This search goes through 14 films with (10-10) faces until one reaches an ionisation energy of 4.55 eV within 0.08 eV. Calculations use PBE in Quantum ESPRESSO, one candidate at a time. Previous calculations provide the band gap of every candidate, as listed below.

```
candidate             crystal structure                     film  band gap (eV)
ScInO3(10-10)                  P6_3/mmc                    9.0 Å            1.4
Ga3InN4(10-10)                        –  11 Å, In at the surface            0.4
Ga3AlN4(10-10)                        –  11 Å, Al at the surface            1.6
Pb4SeS3(10-10)                     R-3m                    3.7 Å            1.0
Ba3BiN(10-10)                  P6_3/mmc                    6.7 Å            0.5
Mg3Cd3Te2SeS3(10-10)               P31m                    6.5 Å            2.1
VGaC2(10-10)                     P6_3mc                   11.4 Å            0.2
HgS(10-10)                       P6_3mc                   11.0 Å            0.4
CsInI2(10-10)                     P-3m1                    9.0 Å            2.6
CdSn2Te3(10-10)                   P-3m1                    3.9 Å            0.3
MgZn3CdHgO6(10-10)                    –  10 Å, Hg at the surface            1.2
TiSiC2(10-10)                    P6_3mc                   11.2 Å            0.5
AlInSe3(10-10)                      R32                    3.9 Å            1.3
CsTlI2(10-10)                     P-3m1                   18.0 Å            2.9
```

For films with (10-10) faces, earlier results link a larger band gap to a higher ionisation energy in most cases. This trend guides which candidate is tried next.

The search begins with MgZn3CdHgO6(10-10), whose ionisation energy is 6.03 eV. Above the target, so the search turns to a smaller band gap. VGaC2(10-10), at 0.2 eV, yields 3.87 eV. Below the target, so the search turns to a larger band gap. Pb4SeS3(10-10), at 1.0 eV, yields 4.57 eV. It is the crystal that was looked for, found after three runs.